**Searching films with (110) faces for a target net spin moment per atom**

Search over 10 films with (110) faces for a net spin moment per atom of 1.156 μB, within 0.030 μB. One LDA calculation per candidate, run in SIESTA.

Each candidate's density of states near the Fermi level is already known from earlier calculations, as listed below.

| candidate | crystal structure | film | DOS within 0.2 eV of the Fermi level (states/eV per atom) |
|---|---|---|---|
| MnZnS2(110) | P4/mmm | 7.3 Å | 0.38 |
| AlFeRh2(110) | – | 8 Å, Fe at the surface | 0.74 |
| FeRu(110) | – | 8 Å, Ru at the surface | 1.48 |
| MnNiSb(110) | half-Heusler | 6.2 Å | 0.48 |
| FeNi(110) | – | 9 Å, Fe at the surface | 0.96 |
| MnCoNi2(110) | Pmmm | 3.9 Å | 1.61 |
| Fe2RhRu(110) | – | 8 Å, Rh at the surface | 1.49 |
| Mg3Ni2O5(110) | – | 7 Å, Ni at the surface | 0.68 |
| Fe3Ni5Cu2(110) | – | 9 Å, Cu at the surface | 0.82 |
| Mn2Fe3Ni5(110) | – | 9 Å, Mn at the surface | 1.02 |

For films with (110) faces, earlier results link density of states near the Fermi level and net spin moment per atom: where the density of states near the Fermi level is higher, the net spin moment per atom is mostly larger as well. This sets the order of the search. First candidate: Fe2RhRu(110), net spin moment per atom 1.642 μB. The result is too high. Moving to a lower density of states near the Fermi level, FeNi(110) at 0.96 states/eV per atom gives 1.613 μB. Above target. Next is MnNiSb(110), with a lower density of states near the Fermi level of 0.48 states/eV per atom: 1.307 μB. Too high, so a crystal with a lower density of states near the Fermi level is next: MnZnS2(110) (density of states near the Fermi level 0.38 states/eV per atom). It gives 1.100 μB. The search ended without a match. Based on the results so far and the search rule, the wanted crystal should have a density of states near the Fermi level between 0.38 states/eV per atom and 0.48 states/eV per atom, but none of the untried candidates falls in that range. The closest result was that of MnZnS2(110), at 1.100 μB.